A search of crystals that contain niobium for a given density of states near the Fermi level

Calculations with PBE in GPAW are used to search 12 crystals that contain niobium for one with a density of states near the Fermi level of 0.874 states/eV per atom, within 0.030 states/eV per atom. Only one candidate is calculated at a time. Earlier calculations give the volume per atom of the candidates, which is tabulated below.

```
candidate	structure	volume per atom (Å³)
Nb2Mo	I4/mmm	17.2
TiNb2Al	P4/mmm	17.2
TaNbGa6	C2/m	16.1
Ta2Nb2CN3	P3m1	10.8
Sr2TiNbO6	I4/m	12.8
NbNiSi	P4_2/mmc	15.7
ZrNbC	R3m	15.5
NbIn7	Im-3m	24.2
NbRh3	Cu3Au type	14.8
NbMo7	Im-3m	16.0
NbAlCo2	P4/mmm	12.9
HfNbCN	P4/mmm	11.5
```

Earlier results for crystals that contain niobium show that those with a larger volume per atom mostly have a higher density of states near the Fermi level. This is used to guide the choice of the next candidate.

The first candidate is NbMo7, and its density of states near the Fermi level is found to be 0.582 states/eV per atom. A value below the target calls for a crystal with a larger volume per atom. The choice falls on Nb2Mo (17.2 Å³), which yields 0.884 states/eV per atom. This crystal is therefore the one sought, and the search is ended.